This workflow searches for the strain along [110] under uniaxial stress that brings the density of MnO2 (rutile) to 5.32 g/cm³ (tolerance 0.01 g/cm³). Each run is a PBEsol calculation in Quantum ESPRESSO. Only the settings 0, +0.75, +1.5 and +2.25 % are available for runs in this workflow.

The first run, at +2.25 %, gives 5.24 g/cm³.
Because stretching a crystal usually lowers its density and the current value is too low, the workflow selects +1.5 % as the next setting. It returns 5.27 g/cm³.
Drawing a straight line through the two most recent points suggests about +0.25 %. The closest setting that can be used is 0 %, yielding 5.32 g/cm³.
The result is close enough to 5.32 g/cm³, and the search stops here after three runs.